It is asked at which biaxial strain in the (0001) plane the minimum direct gap of NaBiS2 (R-3m) reaches 2.30 eV, within 0.01 eV. The question is answered by calculations with HSE06@PBE in GPAW. Relaxation of the crystal structures had been carried out with PBEsol before the present calculations were made. The settings open to calculation are restricted to -1.6, -0.8, 0, +0.8 and +1.6 %.

The starting point is 0 %, for which 2.25 eV is found.

This falls short of the target, but one run alone does not reveal how the value responds to the setting. A second run at +0.8 % gives 2.21 eV.

From a straight line through the two most recent results, the target is expected at about -1.00 %. At -0.8 %, the closest setting available, 2.30 eV is obtained.

This value lies within the tolerance of the target, so the search is concluded after three runs.